Of 10 crystals of space group Pmm2 that contain nitrogen, I want the one whose maximum zone-centre phonon frequency without LO shift is 465.25 cm⁻¹, within 30.00 cm⁻¹. Calculations with GFN1-xTB in tblite are done for one candidate at a time. The mean atomic mass of each candidate is already known and is listed below.

| candidate | mean atomic mass (u) |
|---|---|
| AlB3PN3 | 16.55 |
| GaIn3As3N | 81.62 |
| HfTi3C2N2 | 46.77 |
| B3SbN4 | 26.28 |
| AlB7P4N4 | 17.66 |
| Ga3InSbN3 | 60.97 |
| GaB7P4N4 | 20.33 |
| Al2In2P3N | 48.82 |
| Al3Ga3P5N | 38.25 |
| GaB3PN3 | 21.89 |

For crystals of space group Pmm2 that contain nitrogen, those whose mean atomic mass is higher have mostly had a maximum zone-centre phonon frequency without LO shift that is lower, according to earlier results. That guides which candidate comes next. First candidate: AlB3PN3, with a maximum zone-centre phonon frequency without LO shift of 1194.55 cm⁻¹. That is too high, so the next candidate should have a higher mean atomic mass: HfTi3C2N2, with 46.77 u. It gives 574.83 cm⁻¹. A linear estimate from the last two results gives a mean atomic mass of about 52.11 u. The closest remaining candidate is Al2In2P3N (48.82 u). Its result is 449.78 cm⁻¹. The target is met by Al2In2P3N, with 449.78 cm⁻¹, after three runs in all.